The target was a mean nearest-neighbour distance of 2.1289 Å for OsSnO (Pmn2_1), within 0.0020 Å, reached by varying the biaxial strain in the (001) plane. The calculations used PBEsol in VASP 6.6.1. Runs were possible only at -1.2, 0, +1.2 and +2.4 %.

A first calculation at 0 % returned 2.1113 Å. The value so far was too low. Since stretching a crystal usually moves its atoms apart, the next run used +2.4 %, which gave 2.1439 Å. The last two results, joined by a straight line, pointed to about +1.3 %. The nearest setting was +1.2 %, which gave 2.1289 Å. This was close enough to 2.1289 Å to end the search. In total it took three runs.